Here I try to find, out of 14 crystals that contain selenium, one whose band gap is 2.359 eV within 0.100 eV. Each candidate is calculated separately with HSE06 in the unnamed code. The calculations start from structures previously relaxed with r2SCAN. I already have the mean atomic mass for every candidate, as listed here.

| candidate | mean atomic mass (u) |
|---|---|
| Cd3HgSe4 (R-3m) | 106.7 |
| SiSn3Se7S (P1) | 80.8 |
| Zn6SeS5 (P3m1) | 52.6 |
| Hg5Te4Se (R3m) | 159.2 |
| Si2Sn2Se7S (P1) | 73.2 |
| ZnCd4Te3Se2 (R3m) | 105.6 |
| CdCu2SiSe4 (Ama2) | 72.9 |
| Sc2TeSe (R-3m) | 74.1 |
| AlGaSe5 (I-4) | 70.2 |
| Cd3HgSe4 (P3m1) | 106.7 |
| ZnSe (zinc blende) | 72.2 |
| Sn2SeS3 (C2) | 68.8 |
| Zn5TeSe3S (Imm2) | 72.3 |
| InTlSe2 (I4/mcm) | 119.3 |

I chose candidates with this in mind: among crystals that contain selenium, earlier results show that the band gap is mostly smaller where the mean atomic mass is higher.

1. Starting with CdCu2SiSe4, I obtain a band gap of 0.000 eV.
2. That is too low, so I take a crystal with a lower mean atomic mass next: Zn6SeS5, with 52.6 u. It gives 2.810 eV.
3. That is too high, so I take a crystal with a higher mean atomic mass next: Sn2SeS3, with 68.8 u. It gives 2.709 eV.
4. Too high, so next comes Zn5TeSe3S with a higher mean atomic mass of 72.3 u, giving 2.107 eV.
5. To bring the value up, I pick AlGaSe5, with a lower mean atomic mass (70.2 u), and get 2.393 eV.

This is the crystal I was looking for.